The aim was to find the pressure at which the minimum direct gap of N (Immm) reached 13.967 eV, within 0.100 eV. Calculations with DD-r2SCANH in VASP were used. All structures were taken from prior relaxations with HSE06+D3. Runs were possible only at 0, 1.5, 3 and 6 GPa.

The first run, at 3 GPa, gave 13.390 eV. The value was below the target. With a single run the direction was unknown, so a second run followed at 0 GPa, giving 14.918 eV. The last two results, joined by a straight line, pointed to about 1.9 GPa. The nearest setting was 1.5 GPa, which gave 13.957 eV. This was close enough to 13.967 eV to end the search. In total it took three runs.